## Screening indium-doped crystals that contain carbon for a given substitution energy

Among 11 indium-doped crystals that contain carbon, which one has a substitution energy of 1.86 eV, within 0.10 eV? PET-OMat-S calculations in UPET 0.3.1 are run for one candidate at a time.

Distance to the site's neighbours for each candidate, from earlier calculations:

| candidate | crystal structure | defect | mean distance to neighbours (Å) |
|---|---|---|---|
| SiC | zinc blende | In-doped, cell of 32 atoms | 2.157 |
| Si5GeSnC5 | P3m1 | In-doped, cell of 36 atoms | 2.235 |
| MgCN2 | R-3m | In-doped, cell of 64 atoms | 2.271 |
| TaNbSi2C4 | P3m1 | In-doped, cell of 32 atoms | 2.210 |
| Si2GeSnC2 | P3m1 | In-doped, cell of 36 atoms | 2.205 |
| Si3GeC2 | Cm | In-doped, cell of 24 atoms | 2.189 |
| TiTaAlC | P-3m1 | In-doped, cell of 32 atoms | 3.018 |
| Si4SnC5 | R3m | In-doped, cell of 40 atoms | 2.148 |
| Si3Ge2SnC2 | P3m1 | In-doped, cell of 32 atoms | 2.263 |
| Si6GeC5 | Pmm2 | In-doped, cell of 48 atoms | 2.184 |
| GeCS4 | I-4 | In-doped, cell of 30 atoms | 2.505 |

For indium-doped crystals that contain carbon, earlier results indicate that the substitution energy is mostly lower where the distance to the site's neighbours is larger. The search uses this to decide which candidate to try. Run 1 is In-doped Si2GeSnC2. Its substitution energy comes out as 1.46 eV. That is too low. So the next candidate has a smaller distance to the site's neighbours: In-doped Si4SnC5, with 2.148 Å. It gives 3.50 eV. The last two results, joined by a straight line, point to a distance to the site's neighbours of about 2.194 Å. In-doped Si3GeC2, at 2.189 Å, is the closest left. It gives 2.08 eV. No match found. Going by the results so far and the search rule, the wanted crystal should have a distance to the site's neighbours from 2.189 Å to 2.205 Å. No untried candidate has a distance to the site's neighbours in this range. The closest result was 2.08 eV, for In-doped Si3GeC2.